I wanted to know at which biaxial strain in the (001) plane the maximum zone-centre phonon frequency without LO shift of RuSi (P2_13) reaches 455.62 cm⁻¹, within 0.70 cm⁻¹. I answered this with calculations using PBEsol in the unnamed plane-wave code. The answer has to come from runs at -1.5, -0.75, 0, +0.75 and +1.5 %, as I cannot run at any other setting.

A first calculation at -0.75 % gives 449.73 cm⁻¹. The value is too low. With a single run the direction is not yet clear, so I tried +0.75 % next, which gives 442.62 cm⁻¹. Drawing a straight line through the last two points puts the target at about -1.99 %. At -1.5 %, the closest available setting, the result is 455.28 cm⁻¹. The result meets the target of 455.62 cm⁻¹ within the tolerance, so the search ends after three runs.

The table below records every run, in the order in which I performed them.

```
strain (%)  max. phonon at Γ, no LO shift (cm⁻¹)
-0.75                                     449.73
0.75                                      442.62
-1.5                                      455.28
```